### Screening of films with (10-10) faces that contain selenium by ionisation energy

We search 14 films with (10-10) faces that contain selenium for an ionisation energy of 5.53 eV, within 0.05 eV, calculating one candidate at a time with HSE06 in VASP. The crystal structures were relaxed beforehand with PBEsol.

The table below lists the band gap of each candidate from earlier calculations.

```json
[
  {"candidate": "Cd3Se2S(10-10)", "crystal structure": "–", "film": "11 Å, S at the surface", "band gap (eV)": 2.238},
  {"candidate": "Pb6SeS5(10-10)", "crystal structure": "P-3m1", "film": "10.9 Å", "band gap (eV)": 1.280},
  {"candidate": "Cd4TeSe3(10-10)", "crystal structure": "–", "film": "15 Å, Te at the surface", "band gap (eV)": 1.449},
  {"candidate": "Sn3Se2S(10-10)", "crystal structure": "P-3m1", "film": "7.2 Å", "band gap (eV)": 1.144},
  {"candidate": "Zn3TeSe2(10-10)", "crystal structure": "–", "film": "10 Å, Te at the surface", "band gap (eV)": 2.090},
  {"candidate": "Sn3Te2Se(10-10)", "crystal structure": "P-3m1", "film": "15.1 Å", "band gap (eV)": 0.333},
  {"candidate": "HgSe(10-10)", "crystal structure": "P3_121", "film": "13.5 Å", "band gap (eV)": 1.621},
  {"candidate": "Cd3TeSe2(10-10)", "crystal structure": "–", "film": "11 Å, Te at the surface", "band gap (eV)": 1.575},
  {"candidate": "Zn2TeSe(10-10)", "crystal structure": "–", "film": "7 Å, Se at the surface", "band gap (eV)": 2.868},
  {"candidate": "Zn3Se2O(10-10)", "crystal structure": "–", "film": "10 Å, O at the surface", "band gap (eV)": 2.163},
  {"candidate": "CdSe(10-10)", "crystal structure": "–", "film": "15 Å, Se at the surface", "band gap (eV)": 1.963},
  {"candidate": "Cd4Se3S(10-10)", "crystal structure": "–", "film": "15 Å, S at the surface", "band gap (eV)": 2.076},
  {"candidate": "MgZnSe2(10-10)", "crystal structure": "P6_3mc", "film": "7.1 Å", "band gap (eV)": 2.621},
  {"candidate": "ZnBe3Cd2Te3Se3(10-10)", "crystal structure": "P31m", "film": "12.2 Å", "band gap (eV)": 2.682}
]
```

Earlier results for films with (10-10) faces that contain selenium show that those with a larger band gap mostly have a higher ionisation energy. This trend guides the choice of candidates.

The search begins with Cd3Se2S(10-10). Its ionisation energy is 6.41 eV.

This is too high, so a crystal with a smaller band gap is next: Pb6SeS5(10-10), with a band gap of 1.280 eV. It gives 5.13 eV.

Joining the last two results by a straight line gives about 1.579 eV as the band gap for the target. Cd3TeSe2(10-10), with 1.575 eV, is nearest among those left and gives 5.53 eV.

With a result inside the tolerance, this is the crystal sought, found after three runs.